Locating the strain along [100] under uniaxial stress at which KNbO3 (P4mm) attains a target maximum zone-centre phonon frequency without LO shift

For KNbO3 (P4mm), we seek the strain along [100] under uniaxial stress that yields a maximum zone-centre phonon frequency without LO shift of 578.2 cm⁻¹ to within 1.0 cm⁻¹, by means of PBEsol calculations in the unnamed plane-wave code. The search is restricted to the discrete settings 0, +0.8, +1.6 and +2.4 %.

The first calculation, at 0 %, gives 586.4 cm⁻¹.

The starting setting lay at the end of the available range and produced a value that was too high. Only settings on one side are thus admissible, and +0.8 %, tested next, gives 577.6 cm⁻¹. The target is reproduced within the tolerance, and the search terminates at this point.